At which share of In replaced by Al does the mean nearest-neighbour distance of InO (I4/mmm) reach 1.9148 Å, within 0.0060 Å? I ran HSE06 calculations in VASP 6.6.1 to find out. The settings we could run are 0, 25, 50, 75 and 100 %. Nothing in between was computed.

At 25 % the result is 2.0092 Å. Above target. To see which way to go, the next run is at 0 %, with 2.1935 Å. Moving away from the target means turning back. At 50 % the result is 1.9806 Å. A straight line through the last two runs reaches the target at about 65 %. The nearest available setting is 75 %, which gives 1.9322 Å. The last step went the right way but not far enough, so next is 100 %, further on. It gives 1.9166 Å. This one is inside the tolerance, and the search ends with five runs.